**Dependence of the volume per atom of YSc4N5 (R-3m) on strain along [0001] under uniaxial stress**

At which strain along [0001] under uniaxial stress does the volume per atom of YSc4N5 (R-3m) equal 11.75 Å³, within 0.01 Å³? PBEsol calculations in VASP are used to answer this. Runs are available at -1, -0.5, 0, +0.5 and +1 % and at no intermediate or further settings.

Starting at 0 %, the calculated value is 11.79 Å³. The result so far is too high. Since stretching a crystal usually gives it more volume, the next run used -1 %, which gave 11.72 Å³. Drawing a straight line through the last two points puts the target near -0.57 %. The run at -0.5 %, the nearest available setting, gives 11.75 Å³. This meets the target within the tolerance. The search stops here, with three runs made in total.

The following table gives every run described above, in the order performed.

```
strain (%)  volume per atom (Å³)
0                          11.79
-1                         11.72
-0.5                       11.75
```